For ZrTaW4N6 (P3m1), the biaxial strain in the (0001) plane giving a mean nearest-neighbour distance of 2.1626 Å within 0.0005 Å is sought through PBEsol calculations in VASP. Within this study, simulations are restricted to 0, +0.5, +1 and +1.5 %.

Starting from 0 %, the result is 2.1589 Å. Physical reasoning sets the next step: stretching a crystal usually moves its atoms apart. As the value is too low, the search continues at +1 % and obtains 2.1659 Å.

Linear estimation from the last two points suggests about +0.53 %, so +0.5 % is run next, yielding 2.1623 Å. This lies within the tolerance of the target, so the search ends after three runs.